## Selection of a crystal with a target mean nearest-neighbour distance from crystals that contain tin

Among 11 crystals that contain tin, a crystal is sought whose mean nearest-neighbour distance equals 2.542 Å to within 0.030 Å. Candidates are calculated one after the other with PBEsol in VASP 6.6.1. The known mean atomic masses of the candidates are listed in the table below.

| candidate | mean atomic mass (u) |
|---|---|
| Si2GeSnSe8 (Imm2) | 73.3 |
| Ge11Sn3 (R3m) | 82.5 |
| MnFeSn4 (I422) | 97.6 |
| SiGeSn2 (Pmm2) | 84.5 |
| HgSnPb2Te3Se (Pm) | 149.4 |
| Na2SnBi5 (I4/mmm) | 151.2 |
| ZrGe2SnO8 (Cmmm) | 40.3 |
| CuAu2Sn3 (R-3c) | 135.6 |
| Zn2Sn2Te3Se (Cm) | 103.7 |
| K4SnP2 (R-3m) | 48.1 |
| SrCdSn2O6 (R3) | 53.3 |

Among crystals that contain tin, a higher mean atomic mass has mostly gone with a larger mean nearest-neighbour distance in earlier results, and the search makes use of this.

The first crystal calculated is Ge11Sn3, with the result 2.504 Å. This is too low, so a crystal with a higher mean atomic mass is taken next: SiGeSn2, whose mean atomic mass is 84.5 u. It gives 2.549 Å. The result matches the target of 2.542 Å, so this is the crystal that was looked for.